This search looks for the biaxial strain in the (0001) plane that brings the density of In3As2P (P3m1) to 4.881 g/cm³. A deviation of up to 0.020 g/cm³ is accepted. All runs use PBE in VASP 6.6.1. Calculations could be carried out at -1.5, 0, +1.5 and +3 % and at no other settings.

The first run, at 0 %, gives 5.091 g/cm³.

The result so far is too high. It is known that stretching a crystal usually lowers its density. The next run therefore uses +3 %. It gives 4.880 g/cm³.

The tolerance is met, and the search stops after two runs.

By interpolation, the setting for exactly 4.881 g/cm³ is about +2.99 %.